Identifying one of the crystals of space group R3m with a specified density

Target for this search: a density of 4.81 g/cm³, within 0.30 g/cm³, among 14 crystals of space group R3m. The candidates are calculated one by one with PET-MAD-S 1.6 in UPET 0.3.1.

For all candidates, the mean atomic mass is available in advance. The values are as follows.

```
candidate	mean atomic mass (u)
Si7C3	23.3
CuGeAsSe	72.5
NaAsNF	32.7
Sn4Se7S	88.3
AlIn4As2N3	67.8
Zr2HfNb2N5	61.7
Al4GaN5	24.8
Si4Ge5C	48.8
Ge4Sn7C3	82.7
Al3Ga4Sb3As4	73.2
ZnGeAsP	61.0
HfSi2N4	41.5
Hf3N2	112.7
Hf2Nb2C3N	74.1
```

Among crystals of space group R3m, a higher mean atomic mass has in earlier results mostly gone with a higher density, and the selection is made accordingly. The search began with Ge4Sn7C3. Its density came out as 6.00 g/cm³. As the value is too high, the search moved to a lower mean atomic mass, choosing CuGeAsSe (72.5 u). The calculation gave 5.50 g/cm³. A linear estimate from the last two results placed the target at a mean atomic mass of about 58.4 u. The nearest candidate left was ZnGeAsP (61.0 u), which gave 4.71 g/cm³. The result matches the target of 4.81 g/cm³, so this is the crystal that was looked for. The search took three runs.